Our question: among 13 crystals of three elements, which one has a minimum direct gap of 2.60 eV, to within 0.20 eV? Each candidate is calculated separately with PBE+D3(BJ) in ABINIT 10.8.3. The table below lists the mean nearest-neighbour distance of each candidate, taken from earlier calculations.

| candidate | structure | mean nearest-neighbour distance (Å) |
|---|---|---|
| SnSeS | I2_12_12_1 | 2.47 |
| Sn2SeS3 | P3m1 | 2.61 |
| AlPS4 | P-42c | 2.10 |
| SiCO4 | Cmmm | 1.62 |
| Ga4PN3 | P-6m2 | 1.98 |
| MgSnO2 | P4mm | 2.06 |
| AlHO2 | Pmn2_1 | 1.36 |
| AlHO2 | Pnnm | 1.38 |
| AlHO2 | Cmc2_1 | 1.45 |
| AlHO2 | Pmmn | 1.43 |
| Al2PN | P-6m2 | 2.11 |
| LiHO | P4/nmm | 1.29 |
| B2PN | P-6m2 | 1.68 |

When we look at earlier results for crystals of three elements, a larger mean nearest-neighbour distance tends to go with a smaller minimum direct gap. That gives us a sensible way to choose.

The first candidate is AlHO2 (Cmc2_1), and its minimum direct gap comes out as 5.53 eV. Too high. The next candidate should have a larger mean nearest-neighbour distance, so we take MgSnO2, at 2.06 Å, and get 1.94 eV. A linear estimate from the last two results suggests a mean nearest-neighbour distance of about 1.95 Å. Among the crystals still left, Ga4PN3 is nearest, at 1.98 Å. Its result is 0.20 eV. With Ga4PN3, the search moved away from the target despite the rule of thumb. The mean nearest-neighbour distance does not decide everything, and we continue. Since the value falls short, we look for a smaller mean nearest-neighbour distance. SiCO4 has 1.62 Å, and its result is 2.52 eV. We are now close enough to the target of 2.60 eV, and this crystal is the one we wanted.